Which pressure brings the Fermi velocity of ZnFeCoSi (F-43m) to 2.107 ×10⁵ m/s, within 0.006 ×10⁵ m/s? Calculations with PBE, carried out in GPAW, settle this. Calculations can be run only at the settings 0, 3, 6 and 9 GPa.

We begin at 0 GPa. The result is 2.053 ×10⁵ m/s. With the first run at the edge of the range and its value too low, one side of the range is closed. The next run is at 3 GPa. Its value is 2.104 ×10⁵ m/s. The tolerance is satisfied. The search therefore ends.